For Co3PdSi8 (Cmmm), the mean nearest-neighbour distance is to be brought to 2.3469 Å, within 0.0080 Å, by choice of share of Co replaced by Ir. Each run is a calculation with LDA in the unnamed code. Admissible settings: 0, 33.3, 66.7 and 100 %. No intermediate values can be computed.

The search begins at 100 %, where the value is 2.4395 Å.

The first run lies at a limit of the range, and its result is too high. Only one direction is left. The run at 66.7 % gives 2.3432 Å.

This meets the target 2.3469 Å within the tolerance. The search ends, having taken two runs.

The interpolated setting for exactly 2.3469 Å is about 68.0 %.